**Target effective hole mass within a group of crystals of four elements**

Question: which of 12 crystals of four elements has an effective hole mass of 2.0 mₑ, within 0.1 mₑ? The effective hole mass is calculated with PBE in GPAW, one candidate at a time. Structures were relaxed with PBEsol before these calculations. The band gap of each candidate is known from earlier calculations. The table lists them.

| candidate | structure | band gap (eV) |
|---|---|---|
| TiGe2SnO6 | P4mm | 1.2 |
| Cd2SiGeN4 | P2_1 | 1.4 |
| Na2MoSnO6 | R-3 | 2.3 |
| BaHf2PbO6 | Amm2 | 3.7 |
| KYCd2Cl8 | Cm | 3.2 |
| LiCrPBr | P3m1 | 0.5 |
| MgCd3Se2S2 | Cmm2 | 1.3 |
| Mg2ZnHgTe4 | Cm | 1.0 |
| TiNbAlO6 | P4_2nm | 2.0 |
| GePbTeS | R3m | 0.5 |
| MgZnSi2O6 | R3 | 4.6 |
| TaCu3As2I2 | Cc | 0.5 |

The choice follows a trend seen in earlier results for crystals of four elements. There, a larger band gap mostly means a larger effective hole mass.

MgZnSi2O6 is calculated first. It gives 2.2 mₑ. That is too high. So the next candidate has a smaller band gap: KYCd2Cl8, with 3.2 eV. It gives 3.8 mₑ. The result for KYCd2Cl8 moved away from the target, against the rule of thumb. So the band gap is not all that counts. The search goes on. Since the value is above the target, a crystal with a smaller band gap comes next. TiGe2SnO6, whose band gap is 1.2 eV, yields 0.8 mₑ. Linear estimate: a band gap of about 2.0 eV. Nearest remaining candidate: TiNbAlO6, with 2.0 eV. Result: 2.0 mₑ. This is the one that was looked for, with the target of 2.0 mₑ met.